## Finding a crystal with the wanted density of states near the Fermi level among crystals of space group P3m1 that contain palladium

Using PBE in FLEUR MaX-R8.1, we go through 13 crystals of space group P3m1 that contain palladium one by one, looking for a density of states near the Fermi level of 0.34 states/eV per atom within 0.03 states/eV per atom.

Below is the mean atomic mass for all candidates, known before the search starts.

| candidate | mean atomic mass (u) |
|---|---|
| AgPd | 107.1 |
| PdPtAsI | 125.8 |
| FePdPt | 119.1 |
| Fe2Co7Pd | 63.1 |
| CoPd | 82.7 |
| MnCoPd | 73.4 |
| Pd2Pt2Te2SeS | 121.2 |
| InNiAgPd | 97.0 |
| InCuPd | 94.9 |
| Ni2Pd2Te2SeS | 87.1 |
| InCuAgPd | 98.2 |
| InCoAgPd | 97.0 |
| InAgAuPd | 131.5 |

Earlier results for crystals of space group P3m1 that contain palladium show that those with a higher mean atomic mass mostly have a lower density of states near the Fermi level, which helps choose where to look next.

We start with FePdPt, which gives a density of states near the Fermi level of 0.78 states/eV per atom.

The value lies above the target, and InAgAuPd, whose mean atomic mass of 131.5 u is higher, is tried next. The result is 0.35 states/eV per atom.

This crystal meets the requirement, which finishes the search after two runs.